Our question concerns SiC (R3m): for which biaxial strain in the (0001) plane is its volume per atom equal to 10.387 Å³, within a tolerance of 0.020 Å³? We answer it by calculation, using UPET with PET-OMat-S. The calculations can be carried out only at the following settings: -1, -0.5, 0, +0.5 and +1 %.

At 0 %, the calculated value is 10.484 Å³. The current value is too high. From physics we expect the following: stretching a crystal usually gives it more volume. Following this, we continue with −1 % and obtain 10.296 Å³. Assuming a straight line through the two most recent points, we expect the target at about −0.52 %. The run at −0.5 %, the nearest available setting, gives 10.389 Å³. With this result the target is met within the tolerance. In total the search required three runs.

Each run mentioned in this section appears in the table below, in chronological order.

```
strain (%)  volume per atom (Å³)
0                         10.484
−1                        10.296
−0.5                      10.389
```